## Finding the pressure that gives Ni2CuSn (F-43m) its target volume per atom

We want the pressure at which the volume per atom of Ni2CuSn (F-43m) comes to 12.82 Å³, give or take 0.02 Å³. Calculations with r2SCAN+rVV10 in VASP should tell us. The settings available for runs are 0, 1.5, 3, 4.5 and 6 GPa, and only those.

The first run, at 0 GPa, gives 12.92 Å³. So far the result is too high. We know that pressure lowers the volume per atom, so that points to 3 GPa as the next setting. It gives 12.71 Å³. The straight line through the two most recent runs hits the target around 1.4 GPa. At 1.5 GPa, the nearest available setting, we get 12.81 Å³. That is inside the tolerance, so the search stops here after three runs.

The runs described above are gathered in the following table, listed in the order they were run.

```
pressure (GPa)  volume per atom (Å³)
0                              12.92
3                              12.71
1.5                            12.81
```